At which biaxial strain in the (111) plane does the mean nearest-neighbour distance of Li3TlTe3 (Pm-3m) come to 3.0192 Å, within 0.0006 Å? I tried to answer this with PBE calculations in CP2K. Only the following settings could be computed: -0.5, 0, +0.5 and +1 %.

I began with 0 %, which gives 3.0154 Å. So far the value was too low. It is well established that stretching a crystal usually moves its atoms apart, so the next setting to try was +1 %, and it gave 3.0239 Å. By a straight line through the last two points, the target should lie around +0.45 %. At +0.5 %, the nearest setting, the result is 3.0196 Å. That result lies within the tolerance, so three runs were all it took.

The following table collects each of the runs mentioned so far, from first to last.

| strain (%) | mean nearest-neighbour distance (Å) |
|---|---|
| 0 | 3.0154 |
| 1 | 3.0239 |
| 0.5 | 3.0196 |